## Searching films with (100) faces that contain fluorine for a chosen minimum direct gap

Among 11 films with (100) faces that contain fluorine, we search for one whose minimum direct gap equals 6.179 eV to within 0.200 eV. Each candidate is calculated in turn with PBE in GPAW 26.7.0. Earlier calculations provide the mean nearest-neighbour distance for all of the candidates, summarised in the table that follows.

| candidate | crystal structure | film | mean nearest-neighbour distance (Å) |
|---|---|---|---|
| BaSrF4(100) | Pmn2_1 | 6.0 Å | 2.44 |
| BaZnPF(100) | P4/nmm | 4.2 Å | 2.48 |
| BaCdSbF(100) | P4/nmm | 9.3 Å | 2.73 |
| KAlF4(100) | I-4m2 | 18.3 Å | 1.89 |
| RbAlF4(100) | P4/mbm | 7.8 Å | 1.98 |
| MgZnF4(100) | P-42_1m | 7.1 Å | 1.98 |
| CaCdF4(100) | Pmmn | 5.8 Å | 2.31 |
| Cd2SnF6(100) | I4/mmm | 4.0 Å | 2.22 |
| BaClF(100) | P4/nmm | 4.4 Å | 2.74 |
| HfNF(100) | Pmn2_1 | 6.6 Å | 2.00 |
| YTeF(100) | P4/nmm | 6.1 Å | 2.50 |

Earlier results give a useful pointer here: among films with (100) faces that contain fluorine, those with a larger mean nearest-neighbour distance tend, in most cases, to have a smaller minimum direct gap.

The first candidate is BaClF(100), and its minimum direct gap comes out as 5.648 eV. That falls short of the target, which points to a smaller mean nearest-neighbour distance. The next candidate is BaCdSbF(100) (2.73 Å), and it yields 0.812 eV. The result for BaCdSbF(100) moved away from the target, against the rule of thumb, so the mean nearest-neighbour distance is evidently not all that matters. The search continues. As the value is too low, the next candidate should have a smaller mean nearest-neighbour distance. For RbAlF4(100), with 1.98 Å, the calculation gives 5.858 eV. From a linear estimate based on the last two results, the target should lie at a mean nearest-neighbour distance near 1.93 Å. The nearest remaining candidate, KAlF4(100) at 1.89 Å, gives 6.118 eV. That crystal meets the target within the tolerance, so the search concludes here, having taken four runs.